# Searching crystals of three elements for a target elastic constant C12

We look for an elastic constant C12 of 36 GPa, within 6 GPa, among 13 crystals of three elements. One crystal is calculated at a time. The method is vdW-DF-cx, and the program is SIESTA.

For reference, the table gives the volume per atom of all candidates. The numbers are from earlier calculations.

| candidate | volume per atom (Å³) |
|---|---|
| Sc2AlN3 (I-4m2) | 13.1 |
| LiIn2Ir (Heusler) | 17.2 |
| GaInTe2 (P-6m2) | 33.0 |
| HfPtSi (half-Heusler) | 18.6 |
| SrMgGe (half-Heusler) | 28.7 |
| InB3N4 (P-43m) | 8.1 |
| CsSnI3 (cubic perovskite) | 48.1 |
| Cu2CN2 (I4/mmm) | 12.1 |
| GaAgTe2 (P-4m2) | 30.7 |
| LiNbCl6 (R-3) | 22.7 |
| MgHgSe2 (R-3m) | 22.4 |
| CsSnCl3 (cubic perovskite) | 34.8 |
| KHgCl3 (cubic perovskite) | 28.2 |

For crystals of three elements, earlier data link volume per atom and elastic constant C12 in opposite directions. A larger volume per atom mostly comes with a lower elastic constant C12. The search follows this link.

The first candidate is HfPtSi. Its elastic constant C12 comes out as 147 GPa. The last result is too high. A larger volume per atom should help, so CsSnCl3 (34.8 Å³) is calculated. It gives 8 GPa. From a straight line through the last two results, the volume per atom should be about 31.5 Å³. GaAgTe2, with 30.7 Å³, is the nearest one left. It gives 39 GPa. This crystal reaches 36 GPa within the tolerance. The search stops here.